Calculations with HSE06 in VASP are made, one candidate after another, to find which of 13 crystals that contain gallium reaches a minimum direct gap of 2.75 eV within 0.10 eV. Before these calculations, the structures were relaxed with a different method, r2SCAN. The following table gives the mean atomic mass of every candidate, which is available beforehand:

```
candidate          mean atomic mass (u)
AlGaIn2N4 (Cm)                    47.80
Ga2BAs3 (P3m1)                    62.50
GaAl3As4 (P-43m)                  56.29
Al3Ga2P5 (I-4m2)                  37.53
Al5GaN6 (P-6m2)                   24.06
Al3Ga4Sb7 (R3m)                   86.58
Ga4SbP3 (P-43m)                   61.70
NbGaO4 (C2/m)                     37.77
Sc3Al2GaN6 (Cm)                   28.55
Sc2GaInSe6 (R3)                   74.83
Al2GaInS6 (P-6m2)                 43.09
ScGaN2 (Pmmn)                     35.67
GaAuHg2Se3S (Cm)                 117.11
```

For crystals that contain gallium, previous results indicate that the minimum direct gap is mostly smaller where the mean atomic mass is higher. The choice of the next candidate is based on this trend. Ga4SbP3 is calculated first and gives 1.10 eV. A lower mean atomic mass is called for, as the last value was too low. For ScGaN2, with a mean atomic mass of 35.67 u, the calculation gives 2.72 eV. Its value lies within the tolerance, and this crystal is accordingly the one that was sought. The search required two runs.